At which biaxial strain in the (001) plane does CsRbICl (P4mm) have a volume per atom of 45.290 Å³, within 0.030 Å³? Calculations with PBEsol in Quantum ESPRESSO provide the answer. We cannot choose the setting freely, because runs are possible only at -3.6, -2.4, -1.2 and 0 %.

Our first run is at 0 %. It gives 46.518 Å³. Our current result is too high. We know from physics that stretching a crystal usually gives it more volume. This points to -1.2 % as the next setting, and the calculation gives 45.822 Å³.

Drawing a straight line through the last two results, we expect the target near -2.1 %. We run the closest available setting, -2.4 %, and obtain 45.310 Å³. This result is close enough to the target of 45.290 Å³, and the search stops after three runs.